Searching among crystals with the wurtzite structure for a wanted minimum direct gap

Target: a minimum direct gap of 7.8 eV, with a tolerance of 0.2 eV. Candidates: 8 crystals with the wurtzite structure. Each is calculated in turn with PBE+D3(BJ) in ABINIT 10.8.3. For each candidate, the mean atomic mass is known in advance:

| candidate | mean atomic mass (u) |
|---|---|
| BP | 21 |
| ZnTe | 96 |
| BeSe | 44 |
| BeS | 21 |
| ZnO | 41 |
| CuI | 95 |
| BeO | 13 |
| BeTe | 68 |

Earlier results for crystals with the wurtzite structure show that those with a higher mean atomic mass mostly have a smaller minimum direct gap. We use this to guide the choice.

For BeTe, the first crystal calculated, the minimum direct gap is 2.9 eV. That's too low, so next is a crystal with a lower mean atomic mass: BeO, at 13 u. It gives 7.7 eV. This is the crystal we were looking for, so the search ends here.